Calculations with PBEsol in VASP are used to find the biaxial strain in the (001) plane at which KLaTi2O6 (P4/mmm) has an in-plane stress of -9.4 GPa, within 0.8 GPa. The workflow accepts -2.4, -1.2, +1.2 and +2.4 % as settings and no others.

At +1.2 %, the first run yields 4.0 GPa. The current value is too high. Since more stretching needs more tensile stress, the next run uses -1.2 %, which gives -4.3 GPa. Drawing a straight line through the last two results puts the target near -2.7 %. The next run uses -2.4 % and gives -9.0 GPa. That lies within the tolerance, which ends the search.